**Searching among crystals that contain tantalum for a chosen degree of spin polarisation near the Fermi level**

Among 9 crystals that contain tantalum, we look for one whose degree of spin polarisation near the Fermi level is 82.8 %, to within 2.0 %. Each candidate is calculated separately with PBE, using GPAW 26.7.0. The crystal structures were not relaxed with the same method. That step had already been done with PBEsol.

Below, the candidates are listed with their mean atomic mass, which we know beforehand.

\begin{tabular}{lrr}
\hline
candidate & structure & mean atomic mass (u) \\
\hline
TiTaCo2 & P4/mmm & 86.7 \\
Sr2TaRuO6 & P4/mmm & 55.3 \\
TaCrTe4 & Cmmm & 123.9 \\
TaCrC2 & R-3m & 64.2 \\
TaFe2 & cubic Laves & 97.5 \\
TiTaO4 & P-4m2 & 48.8 \\
TaFeSi2Pb2 & C2/m & 117.9 \\
Ba2TaRuO6 & Fm-3m & 65.3 \\
TaRuSn2O6 & Fm-3m & 61.5 \\
\hline
\end{tabular}

Among crystals that contain tantalum, a higher mean atomic mass has mostly gone together with a lower degree of spin polarisation near the Fermi level in earlier results. This helps us decide which candidate to try next.

We start the search with TaCrC2 and obtain 30.8 %. We are below the target, and a crystal with a lower mean atomic mass comes next: TiTaO4, at 48.8 u. Its result is 83.9 %. This crystal is the one we were looking for, so the search ends here.